# Screening point defects in crystals that contain zirconium by substitution energy

The substitution energy of 10 point defects in crystals that contain zirconium is not yet known. One with 1.79 eV, within 0.08 eV, is wanted. They are calculated one at a time with LDA in CP2K. The candidates and their distances to the site's neighbours from earlier calculations are listed in the table.

| candidate | crystal structure | defect | mean distance to neighbours (Å) |
|---|---|---|---|
| ZrNiSn | I-4m2 | Al-doped, −1% biaxial strain in the (001) plane, cell of 24 atoms | 2.555 |
| ZrTeSe | P-6m2 | As-doped, cell of 24 atoms | 2.605 |
| ZrO2 | P4_2/nmc | Y-doped, cell of 24 atoms | 2.254 |
| ZrSeS | C2/m | Br-doped, cell of 36 atoms | 2.781 |
| ZrSnS4 | P2/m | P-doped, cell of 24 atoms | 2.452 |
| Zr2CuSb3 | P-4m2 | Ge-doped, cell of 24 atoms | 2.758 |
| ZrMo3Te8 | Pm | P-doped, cell of 24 atoms | 2.451 |
| Zr2SeS3 | P3m1 | As-doped, cell of 24 atoms | 2.612 |
| Zr2SiGeO8 | P-4m2 | Sb-doped, cell of 24 atoms | 1.967 |
| ZrSnSe3S | P3m1 | P-doped, cell of 24 atoms | 2.555 |

Earlier results for point defects in crystals that contain zirconium show that a larger distance to the site's neighbours mostly goes with a lower substitution energy. This guides the choice among the candidates. The search starts with Al-doped ZrNiSn. The result is 1.00 eV. That is too low. The next candidate has a smaller distance to the site's neighbours. It is P-doped ZrSnS4, at 2.452 Å, and it gives 1.75 eV. This crystal is the one sought. No further candidates need checking.